**Search over biaxial strain in the (0001) plane for a target maximum zone-centre phonon frequency without LO shift of AlN (wurtzite)**

A search was made for the biaxial strain in the (0001) plane that brought the maximum zone-centre phonon frequency without LO shift of AlN (wurtzite) to 752.51 cm⁻¹, within 0.90 cm⁻¹, using calculations with r2SCAN+D3(BJ) in the unnamed plane-wave code. Only the settings -0.75, 0, +0.75 and +1.5 % were accessible to the calculations.

A first calculation was carried out at 0 % and gave 746.61 cm⁻¹. Being too low, the result called for a second run, since one run alone did not indicate the direction. At +0.75 %, the value was 740.87 cm⁻¹. Drawing a straight line through the two most recent results gave an estimate of about -0.77 %. At -0.75 %, the nearest setting available, the value was 752.88 cm⁻¹. The value was within the tolerance, so the search concluded after three runs.